At which pressure does Li3Sb (Fm-3m) reach a lattice parameter a of 6.2439 Å, within 0.0100 Å? PET-OMAD-S calculations in UPET answer this. Runs are possible only at 0, 1.5, 3 and 4.5 GPa.

First, at 0 GPa, the result is 6.4849 Å. The value is too high. Since pressure usually shortens the lattice parameters, the next setting is 1.5 GPa, which gives 6.3943 Å. The last two runs, joined by a straight line, point to about 4.0 GPa. At 4.5 GPa, the closest available, the result is 6.2500 Å. This lies within the tolerance. Done after three runs.